Screening crystals of space group Pmm2 by their Fermi velocity

Which of 8 crystals of space group Pmm2 has a Fermi velocity of 7.77 ×10⁵ m/s, within 0.10 ×10⁵ m/s? To find out, we calculate the Fermi velocity with rev-vdW-DF2 in CP2K 2026.2, one candidate at a time.

Before starting, it helps to look at the volume per atom of the candidates, which earlier calculations have already provided.

```
candidate  volume per atom (Å³)
SnGeSiC                   18.78
HfSiC2                    12.44
Ag3As                     18.12
TaWN2                     10.46
GaInSbN                   21.88
ZrWS2                     16.00
TiNbN2                    10.38
NiRu3                     13.01
```

To choose among the candidates, we relied on a trend seen in earlier results for crystals of space group Pmm2: a larger volume per atom mostly goes with a higher Fermi velocity.

The first candidate is TiNbN2, and its Fermi velocity comes out as 2.84 ×10⁵ m/s.

That is too low. The next candidate should have a larger volume per atom, so we choose SnGeSiC, with 18.78 Å³, and obtain 7.78 ×10⁵ m/s.

This is the crystal we were looking for, so the search ends here after two runs.